Finding the pressure at which KSn2Cl5 (I4/mcm) reaches a set lattice parameter a

Sought is the pressure that brings the lattice parameter a of KSn2Cl5 (I4/mcm) to 7.734 Å, to within 0.020 Å, as calculated with PBE in VASP 6.6.1. Only the following settings are available: 0, 1, 2 and 4 GPa.

Starting at 2 GPa, the result is 7.862 Å. Known from physics: pressure usually shortens the lattice parameters. With the current value too high, the search moves to 4 GPa and obtains 7.731 Å. The run at 4 GPa gives 7.731 Å and so meets the target. The search needed two runs. Between the runs, an interpolation gives about 3.95 GPa for exactly 7.734 Å.